The aim is to find the biaxial strain in the (001) plane at which SiGe (zinc blende) attains a volume per atom of 20.79 Å³, to within 0.03 Å³. Calculations with PBEsol in GPAW provide the answer. Only the settings -2.4, -1.6, -0.8 and 0 % enter the calculations, so the answer must come from among them.

At 0 %, the first calculation yields 21.45 Å³. The value so far is too high. Since stretching a crystal usually gives it more volume, the search moves to -0.8 %, which gives 21.24 Å³.

Drawing a straight line through the two latest results puts the target near -2.51 %. At -2.4 %, the closest setting on offer, the result is 20.81 Å³. With this result inside the tolerance, the search concludes.